Here's the question: at which strain along [010] under uniaxial stress does the density of WSnO5 (Cc) reach 7.450 g/cm³, to within 0.005 g/cm³? We answer it with PBEsol calculations in CP2K 2026.2. Our options for the calculation are -3, -2, -1 and 0 %. Any answer has to be one of these.

At -1 %, the first calculation comes out at 7.481 g/cm³.

We are too high at this point. The physics helps here: stretching a crystal usually lowers its density. So we move to 0 %, and that gives 7.450 g/cm³. So we are within the tolerance of the target and can stop here.